To find the pressure at which Si2Sn3Pb3 (Pmm2) has a volume per atom of 32.1 Å³ (within 0.1 Å³), I ran a series of PBEsol calculations in VASP. Calculations can only be run at the following settings: 0, 0.5, 1 and 2 GPa.

At 0 GPa, the calculation gives 32.9 Å³. Because pressure lowers the volume per atom, and the current value is too high, the appropriate next step is 0.5 GPa. The run there gives 32.5 Å³. Drawing a straight line through the two most recent points puts the target near 1.00 GPa, so the next run is at 1 GPa, the closest setting available, and it yields 32.2 Å³. With the result inside the tolerance, the search stops at this point.